Searching among films that contain indium for a chosen ionisation energy

Which of 13 films that contain indium reaches an ionisation energy of 5.2 eV, within 0.1 eV? We compute candidates one by one using HSEsol in VASP. The structures come from an earlier relaxation with PBE, a different method from the one used here.

For each candidate, the band gap is already known from earlier calculations. The table collects these values.

```
candidate,crystal structure,film,band gap (eV)
In3SbAsP(11-20),P3m1,4.4 Å,2.03
GaIn2SbAs2(11-20),P3m1,8.8 Å,1.35
AlIn2AsP2(11-20),P3m1,4.2 Å,2.59
ScInN2(001),–,"9 Å, In at the surface",1.21
InCuSe2(110),I-42d,4.1 Å,2.01
Al2InP2N(11-20),P3m1,7.5 Å,1.86
AlInSbP(11-20),P3m1,8.6 Å,1.83
In3SbP2(100),I-4m2,8.8 Å,1.22
In2TeS(100),Pmn2_1,8.5 Å,1.82
AlIn2As3(11-20),P3m1,8.5 Å,1.69
GaInSbAs(100),Pmm2,10.9 Å,1.02
GaIn2N3(100),I-4m2,6.9 Å,1.42
Al3InSb2P2(010),Cm,4.2 Å,2.37
```

Earlier results for films that contain indium show that those with a larger band gap mostly have a higher ionisation energy. This guides the choice of candidates.

InCuSe2(110) goes first, with an ionisation energy of 6.0 eV. Since the value is too high, we try ScInN2(001), which has a smaller band gap (1.21 eV). Result: 4.5 eV. A straight line through the last two results puts the target at a band gap of about 1.58 eV. Of the candidates left, AlIn2As3(11-20) comes nearest (1.69 eV) and gives 5.6 eV. Linear estimate: a band gap of about 1.52 eV. Nearest remaining candidate: GaIn2N3(100) (1.42 eV). Result: 6.1 eV. Against expectation, GaIn2N3(100) takes us further from the target. Clearly the band gap is not the only factor. We carry on. We need a lower value and turn to In3SbP2(100), with a smaller band gap of 1.22 eV. It returns 5.2 eV. The result meets the target of 5.2 eV, so this crystal is the answer.